Task: find which of 12 crystals of space group P-4m2 that contain sulfur has a volume per atom of 20.2 Å³, within 0.3 Å³. The volume per atom is calculated for one candidate at a time, with MACE-MPA-0 in MACE.

Known mean atomic mass for all candidates:

```
candidate	mean atomic mass (u)
HfTiS4	59
Zn3CdTe2S2	78
TiNbS4	45
CdCuS2	60
HfSnS4	71
Be2SeS	32
Zn2SeS	60
MgHgS2	72
Hg2SeS	128
Na2MgS2	27
Zr3HfS8	59
HfNbS4	67
```

The choice follows a trend seen in earlier results. For crystals of space group P-4m2 that contain sulfur, those with a higher mean atomic mass mostly have a larger volume per atom.

Hg2SeS is calculated first and gives 29.1 Å³. The result is above target. We move to a lower mean atomic mass and pick HfNbS4 (67 u). Result: 19.5 Å³. By a straight line through the last two results, the target lies near 71 u in mean atomic mass. HfSnS4 is closest at 71 u. It gives 22.1 Å³. Summary after three runs: the wanted crystal should have a mean atomic mass from 67 u to 71 u. This estimate comes from the results and the search rule. No remaining candidate fits the interval. The best result was 19.5 Å³, for HfNbS4.